Among 12 crystals of three elements, I wanted one with a maximum zone-centre phonon frequency without LO shift of 600.2 cm⁻¹, to within 10.0 cm⁻¹. The maximum zone-centre phonon frequency without LO shift was calculated with SevenNet-l3i5 in SevenNet 0.13.0 for one candidate at a time. From earlier calculations I have the mean nearest-neighbour distance for every candidate:

```
candidate  structure  mean nearest-neighbour distance (Å)
TiCoIr          Imma                               2.5381
TiAl3N4        P-43m                               1.9278
ThTi2O6         C2/m                               1.9516
TaVSi4          Amm2                               2.4934
TiSnS4            Pc                               2.4781
Sc4In3N7        C2/m                               2.2648
Ta5CrN6        P-31m                               2.2170
Cr2CN         P4/mmm                               2.0570
Ti4Al7Co        Imm2                               2.6819
AlIn6N7         C2/m                               2.2264
VWN2            Pmm2                               2.1228
Sc5Al2P7        C2/m                               2.5699
```

The choice follows a trend seen earlier among crystals of three elements, where a larger mean nearest-neighbour distance mostly goes with a lower maximum zone-centre phonon frequency without LO shift.

For Sc4In3N7, the first one I calculated, the maximum zone-centre phonon frequency without LO shift is 550.1 cm⁻¹.

To bring the value up I chose Ta5CrN6, with a smaller mean nearest-neighbour distance (2.2170 Å). It gives 600.0 cm⁻¹.

This is the crystal I was looking for, so the search ends here.